**Going through crystals that contain copper to match a density**

The goal is to find, among 14 crystals that contain copper, one with a density of 8.2 g/cm³ to within 0.4 g/cm³. We compute the density candidate by candidate, using PBE in VASP 6.6.1. For every candidate, we already know the mean atomic mass, listed here:

| candidate | mean atomic mass (u) |
|---|---|
| CuSi (P4/mmm) | 45.82 |
| LaCuTe2 (R-3m) | 114.41 |
| Cu5AgOs2 (P1) | 100.76 |
| NiCuF4 (F-43m) | 33.04 |
| CuW (CsCl type) | 123.69 |
| MnCu5 (P4/mmm) | 62.11 |
| Cu3Sn2 (R-3m) | 85.61 |
| ZnCuO (P6_3/mmc) | 48.31 |
| Cu2H3 (P6/mmm) | 26.02 |
| Cu2Os (I4/mmm) | 105.77 |
| CuSn2 (P-6m2) | 100.32 |
| Cu2Os (antifluorite) | 105.77 |
| SrCu2As2 (I4/mmm) | 72.91 |
| CuS3 (P4/mmm) | 39.93 |

We can lean on earlier results here. For crystals that contain copper, a higher mean atomic mass mostly comes with a higher density. Our first calculation is for Cu2H3, which comes to 4.7 g/cm³. The result lies below the target. The next candidate therefore has a higher mean atomic mass, namely MnCu5 at 62.11 u, and gives 8.4 g/cm³. Here we have it: this crystal is the one we wanted.